Which of 8 crystals that contain arsenic has a minimum direct gap of 0.36 eV, give or take 0.07 eV? To answer this, we calculate the minimum direct gap of one candidate after another, using r2SCAN in GPAW.

Earlier calculations already give the formation energy for each candidate, as listed in the following table.

| candidate | formation energy (eV/atom) |
|---|---|
| PbSbAsO6 (P312) | -1.46 |
| AlBAsN (R3m) | -0.67 |
| Na2SnAs2 (Ibam) | -0.43 |
| Ga4As3P (P-4m2) | -0.47 |
| Al2InAsP2 (I-4m2) | -0.58 |
| GaAlAs2 (P-4m2) | -0.54 |
| Ga3AgAs2Te2 (P-4m2) | -0.37 |
| Al2AgAsSe2 (I-4m2) | -0.68 |

For crystals that contain arsenic, earlier results suggest that a higher formation energy mostly goes with a smaller minimum direct gap. This trend helps us decide which candidate to try next.

1. As a first candidate we take GaAlAs2, which gives 1.55 eV.
2. Too high. A crystal with a higher formation energy should bring us closer, so we try Ga3AgAs2Te2 with -0.37 eV/atom, which gives 0.27 eV.
3. From the last two results, a linear estimate gives a formation energy of roughly -0.38 eV/atom. Among the candidates left, Na2SnAs2 is nearest with -0.43 eV/atom. The result is 1.27 eV.

At this point the search comes to an end without finding the crystal it was meant to find. What we have learned so far, together with the guiding rule, narrows the expected formation energy to the range from -0.43 eV/atom to -0.37 eV/atom, but no candidate left untried has a value in that range. Of all the crystals computed, Ga3AgAs2Te2 came closest, with 0.27 eV.